We sought, among 13 crystals of space group R-3m, one with a volume per atom of 18.73 Å³, within 0.40 Å³. The volume per atom was calculated for one candidate at a time, using PBE in VASP 6.6.1. For every candidate, the mean atomic mass is available beforehand, as listed below.

\begin{tabular}{lr}
\hline
candidate & mean atomic mass (u) \\
\hline
Sn4BiSb3O14 & 57.9 \\
Cu5Pt & 85.5 \\
Zn6InBi & 89.5 \\
Zr2W3N5 & 80.4 \\
LaCo6Ni6B6 & 47.9 \\
AlIn3Cd2O8 & 51.7 \\
Zr3Hf2C5 & 69.1 \\
Tm2Co17B3 & 62.4 \\
Pr2DyNi3Ge6 & 88.0 \\
ZnHg & 133.0 \\
Zr5CN4 & 52.4 \\
Y2Cr17C3 & 49.9 \\
CaTmCo7 & 69.1 \\
\hline
\end{tabular}

For crystals of space group R-3m, earlier results indicate that the volume per atom is mostly larger where the mean atomic mass is higher. This served as a guide in the search.

For Y2Cr17C3, the first candidate, the calculated volume per atom is 12.53 Å³. The result falls short of the target. Moving to a higher mean atomic mass, we calculated Pr2DyNi3Ge6 (88.0 u) and obtained 18.03 Å³. Following the linear estimate of about 92.8 u for the mean atomic mass, the next candidate was Zn6InBi (89.5 u), which yields 20.14 Å³. With the results in hand and the search rule applied, the wanted crystal is expected to have a mean atomic mass between 88.0 u and 89.5 u. Among the candidates not yet tried, none lies in that range, and the search therefore ends here. The closest value was found for Pr2DyNi3Ge6, namely 18.03 Å³.